For CdCl2 (R-3m), which biaxial strain in the (0001) plane brings the band gap to 3.50 eV, give or take 0.01 eV? We find out by running PBE+D3(BJ) in VASP 6.6.1. Keep in mind that the runs are limited to -1, 0, +1 and +2 %.

At 0 %, the first result is 3.43 eV.

That is too low, and one run cannot tell us which way to go, so we try -1 % next. It gives 3.50 eV.

That is within the tolerance, so the search ends here after two runs.